## SiGe2Sn (P-4m2): biaxial strain in the (001) plane needed for a given density

Target: a density of 4.84 g/cm³ (within 0.01 g/cm³) for SiGe2Sn (P-4m2). The biaxial strain in the (001) plane is varied and each setting is calculated with GFN1-xTB in tblite. The answer is limited to the computed settings, which are -1, 0, +1 and +2 %.

The first run, at 0 %, gives 4.80 g/cm³. So far the value is too low. It is known that stretching a crystal usually lowers its density. Accordingly -1 % is tried next and yields 4.84 g/cm³. This is within the tolerance of the target, and the search ends after two runs.